**Search over share of Cu replaced by Pt for the target transverse speed of sound of Cu (fcc)**

At what share of Cu replaced by Pt does the transverse speed of sound of Cu (fcc) reach 2.06 km/s, within 0.01 km/s? Calculations with PBEsol in GPAW were used to find out. Bear in mind that we can only look at 0, 25, 50 and 75 %, since those are the settings for which runs can be done here.

A first calculation at 50 % yields 2.08 km/s. That is too high, and one run alone does not show which way to move, so a second run was made at 25 %. It gives 2.16 km/s. That step took the value the wrong way. A run on the other side, at 75 %, yields 2.06 km/s. That is close enough to the target of 2.06 km/s, and the search ends.